Share of Si replaced by Sn needed for a given volume per atom in SiGe (zinc blende)

We search for the share of Si replaced by Sn that brings the volume per atom of SiGe (zinc blende) to 24.03 Å³. The tolerance is 0.40 Å³. All runs use PW91 in GPAW. Runs are possible only at 0, 25, 50, 75 and 100 %.

At 75 %, the first run yields 27.64 Å³. This lies above the target. A second run at 50 % should show which way to go. It yields 25.64 Å³. Drawing a straight line through the last two results gives about 30 %. The nearest setting we can use is 25 %. There the value is 23.77 Å³. The tolerance is met, so the search ends. It took three runs in total.